# Maximum zone-centre phonon frequency without LO shift screening across crystals of space group Fm-3m

Among 12 crystals of space group Fm-3m, a crystal with a maximum zone-centre phonon frequency without LO shift of 906 cm⁻¹ ± 60 cm⁻¹ is sought. Candidates are calculated one by one with PET-OMAD-S in UPET.

Values of the bulk modulus from earlier calculations are given for each candidate in the table below.

| candidate | bulk modulus (GPa) |
|---|---|
| Ba2ZnTeO6 | 126 |
| Cs2AgSbCl6 | 30 |
| Sr6BiAsN2 | 42 |
| Li3Sb | 33 |
| CuW2O6 | 236 |
| WMoO6 | 224 |
| Ba2YNbO6 | 140 |
| Sr6BiSbN2 | 51 |
| Mg2FeH6 | 77 |
| Sr2RuH6 | 48 |
| MgAg6Cl8 | 46 |
| Sr6BiPN2 | 43 |

The selection uses a trend seen in earlier results for crystals of space group Fm-3m: a higher bulk modulus mostly comes with a higher maximum zone-centre phonon frequency without LO shift.

The search begins with Cs2AgSbCl6, for which the calculated maximum zone-centre phonon frequency without LO shift is 268 cm⁻¹. Since the result falls short of the target, the search turns to Ba2ZnTeO6, whose bulk modulus is higher, at 126 GPa. Its result is 663 cm⁻¹. Too low. Moving to a higher bulk modulus, Ba2YNbO6 (140 GPa) is calculated next and gives 788 cm⁻¹. Below target, so the next choice is WMoO6, with a higher bulk modulus of 224 GPa. It yields 1001 cm⁻¹. The closest result was that of WMoO6, 1001 cm⁻¹. By the computed values and the search rule, the wanted bulk modulus lies between 140 GPa and 224 GPa. The list of untried candidates contains none in this range, and the search ends here without a match.